## Finding the strain along [001] under uniaxial stress that gives FeNi7 (Cmmm) its wanted volume per atom

For FeNi7 (Cmmm), we search for the strain along [001] under uniaxial stress that yields a volume per atom of 10.864 Å³ within 0.010 Å³, running EAM calculations in LAMMPS 22 Jul 2025. Only the settings -2.4, -1.2, 0, +1.2 and +2.4 % enter the calculations, so the answer must come from among them.

We begin at 0 % and obtain 10.977 Å³. The value so far is too high. Since stretching a crystal usually gives it more volume, the search moves to -2.4 %, which gives 10.858 Å³. With this result inside the tolerance, the search concludes. Between the runs, an interpolation places the exact value of 10.864 Å³ at about -2.28 %.